# Selecting one of the crystals that contain vanadium by its transverse speed of sound

The question is which of the 9 crystals that contain vanadium reaches a transverse speed of sound of 3.426 km/s within 0.100 km/s. Each candidate gets its own calculation with PBEsol in the unnamed code.

The volume per atom of each candidate is known from earlier calculations. The table lists it.

<table>
<tr><th>candidate</th><th>volume per atom (Å³)</th></tr>
<tr><td>V5Sn (Cmmm)</td><td>14.1</td></tr>
<tr><td>TaV2 (cubic Laves)</td><td>14.6</td></tr>
<tr><td>Ta2VN3 (Amm2)</td><td>9.9</td></tr>
<tr><td>TiV3O8 (C2/m)</td><td>9.8</td></tr>
<tr><td>VN (WC type)</td><td>8.3</td></tr>
<tr><td>VWC (I-4m2)</td><td>11.6</td></tr>
<tr><td>RbV2O5 (Pmmn)</td><td>15.4</td></tr>
<tr><td>V2Zn3Al3 (C222)</td><td>14.1</td></tr>
<tr><td>Ta6V7 (R-3m)</td><td>15.3</td></tr>
</table>

Earlier results on crystals that contain vanadium give a trend. Where the volume per atom is larger, the transverse speed of sound is mostly lower. The choice of candidate follows it. First comes TaV2, with a transverse speed of sound of 1.932 km/s. The value is too low. So the next pick is VWC, whose volume per atom is smaller, at 11.6 Å³. It gives 3.458 km/s. Its value meets the target of 3.426 km/s. This is the crystal that was looked for.